### Tuning the mean nearest-neighbour distance of ZrHfCN (Pm) through the strain along [010] under uniaxial stress

We now ask at which strain along [010] under uniaxial stress the mean nearest-neighbour distance of ZrHfCN (Pm) reaches 2.266 Å, to within 0.001 Å, and we answer this with calculations using PBEsol in Quantum ESPRESSO 7.5. The calculations, however, can be carried out only at -1, 0, +1 and +2 %, so any answer has to come from among these settings.

At 0 %, the first calculation gives a value of 2.271 Å.

So far the result is too high. Physics tells us that stretching a crystal usually moves its atoms apart, and following that hint we move to -1 %, where the value comes out at 2.266 Å.

This meets the target of 2.266 Å within the tolerance, which brings the search to an end.